For ZrO2 (P4_2/nmc), the biaxial strain in the (001) plane is varied until the band gap reaches 6.24 eV within 0.03 eV. Each run is an HSE06@PBE calculation in GPAW. Before these calculations, the crystal structures had been relaxed with PBEsol. No values are stored for settings other than -2.4, -1.2, 0, +1.2 and +2.4 %.

Starting at 0 % gives a value of 6.10 eV.

Too low so far. A single point cannot tell which way the value moves, so another run is made at -2.4 %, giving 6.22 eV. That result is close enough to 6.24 eV, and the search stops after two runs.